A crystal with a set band gap among crystals that contain magnesium

Goal: find among 9 crystals that contain magnesium one with a band gap of 2.842 eV within 0.100 eV. Candidates are calculated one after another using PBE in Quantum ESPRESSO. Structures come from an earlier relaxation with PBEsol. Already available for all candidates: the mean atomic mass.

| candidate | mean atomic mass (u) |
|---|---|
| Mg3Al2O6 (R3m) | 20.26 |
| Mg3CuS4 (P-6m2) | 33.09 |
| MgRh2O4 (spinel) | 42.02 |
| Mg3CdH5F3 (Amm2) | 20.61 |
| MgHfO3 (cubic perovskite) | 50.16 |
| MgZn2CdO4 (Cm) | 41.43 |
| MgZnO2 (R-3m) | 30.42 |
| MgSiO3 (R3c) | 20.08 |
| MgAg3 (I4/mmm) | 86.98 |

Known trend for crystals that contain magnesium: as mean atomic mass rises, band gap mostly falls. The choice of candidates follows this.

Starting candidate: Mg3Al2O6, with 3.715 eV.

Too high. So the next pick has a higher mean atomic mass. MgZnO2, with 30.42 u, gives 2.678 eV.

That is too low. Next comes a crystal with a lower mean atomic mass: Mg3CdH5F3, at 20.61 u. It gives 2.797 eV.

This is the crystal the search was for. The search ends.